The question is which of 10 crystals that contain cobalt has a maximum instantaneous d-shell moment of 1.30 μB, within 0.06 μB. I calculate the maximum instantaneous d-shell moment for one candidate at a time with PBEsol+DMFT in w2dynamics. The geometries had been relaxed with r2SCAN before I ran these calculations. DMFT describes the paramagnet at 600 K. The table below lists the maximum lasting d-shell moment of each candidate, taken from earlier calculations.

```
candidate          max. lasting moment of a d shell (μB)
CoNi2RuSi8 (R-3m)                                   0.03
Fe2Co3Ge (P-3m1)                                    2.56
Co7Ni2 (P-31m)                                      0.97
MnCo2Sb (Heusler)                                   3.60
InFeCo2 (Heusler)                                   2.65
Al2CoNi (Heusler)                                   0.34
Co3Ni3Ir (R3m)                                      0.97
Ga2Co3GeSn (C2/c)                                   0.28
In2Co6CN (Fm-3m)                                    0.50
NbCo2Ag (Heusler)                                   0.22
```

For crystals that contain cobalt, earlier results show the maximum lasting d-shell moment and the maximum instantaneous d-shell moment mostly rising together: a larger maximum lasting d-shell moment, a larger maximum instantaneous d-shell moment. I choose the candidates with this in mind.

I begin with InFeCo2 and obtain a maximum instantaneous d-shell moment of 2.83 μB. Since the result exceeds the target, I choose Al2CoNi, with a smaller maximum lasting d-shell moment of 0.34 μB. It yields 1.34 μB. This is the crystal sought. The search is complete.